Dependence of the mean nearest-neighbour distance of AgInTe2 (I-42d) on pressure

The pressure required for AgInTe2 (I-42d) to have a mean nearest-neighbour distance of 2.7662 Å, within a tolerance of 0.0040 Å, is found through a series of MACE-MPA-0 calculations in MACE. Runs can be carried out at 0, 1, 2, 3 and 4 GPa, and at no other setting.

At 0 GPa, the initial run gives 2.8268 Å. Physical reasoning fixes the next step. The present value is too high, and pressure usually brings the atoms closer together, so the search continues with 2 GPa, giving 2.7774 Å.

The last step did not go far enough, so 3 GPa follows, with a result of 2.7574 Å. The search ends without a setting that satisfies the tolerance. The results for 2 GPa and 3 GPa, adjacent among the available settings, bracket the target of 2.7662 Å without falling within the tolerance of it. The closest result is 2.7574 Å, obtained with 3 GPa. A straight line between the two results meets the target near 2.6 GPa.